This workflow looks for the biaxial strain in the (0001) plane that brings the Fermi velocity of HfWSiC (R3m) to 4.156 ×10⁵ m/s, with a tolerance of 0.010 ×10⁵ m/s. The calculations use PBEsol in VASP 6.6.1. Only the settings -3, -2, -1 and 0 % can be computed.

The search starts at 0 %, where the result is 3.900 ×10⁵ m/s. The first run used the setting at one end of the available range, and its result was too low. Only settings on one side of it remain, so the next run uses -1 %, which gives 3.980 ×10⁵ m/s. A linear estimate from the last two results places the target near -3.2 %. The next run is therefore at -3 %, the closest setting available, and it gives 4.156 ×10⁵ m/s. With this result inside the tolerance, the workflow stops, having used three runs in total.